For InCuAgSn (P3m1), the biaxial strain in the (10-10) plane is varied until the Fermi velocity comes to 9.852 ×10⁵ m/s within 0.010 ×10⁵ m/s. Method: r2SCAN, program: VASP. Geometries: relaxed earlier with PBEsol. Calculations can be carried out at 0, +1, +2 and +3 % and at no other settings.

Starting at 0 %, a value of 9.909 ×10⁵ m/s is found. With the first value too high and the first setting already at the edge of the range, all remaining candidates lie on one side. The run at +1 % followed, giving 9.846 ×10⁵ m/s. This is within the tolerance, and the search ends.